At which biaxial strain in the (110) plane does the mean nearest-neighbour distance of InP (zinc blende) reach 2.5664 Å, within 0.0010 Å? I answer this with GFN1-xTB calculations in tblite. My calculations cover -2.25, -1.5, -0.75 and 0 % and nothing else.

My first run is at 0 % and yields 2.5872 Å. The last result was too high. Since stretching a crystal usually moves its atoms apart, the target lies toward -1.5 %, and that run gave 2.5668 Å. This is within the tolerance, so I stopped after two runs.